Goal: find the pressure at which the change in volume per atom of CdSnO2 (P4/nmm) reaches -1.32 %, within 0.20 %. Calculations with rVV10 in VASP. Only 0.5, 1, 1.5 and 2 GPa are open for calculation.

The first calculation, at 1.5 GPa, returns -3.86 %. Below target. One run does not show which way to go, so 1 GPa is tried next: -2.68 %.

Straight-line estimate: 0.42 GPa. Next run at 0.5 GPa, the nearest available, returns -1.41 %. The target is met within tolerance after three runs. No further runs.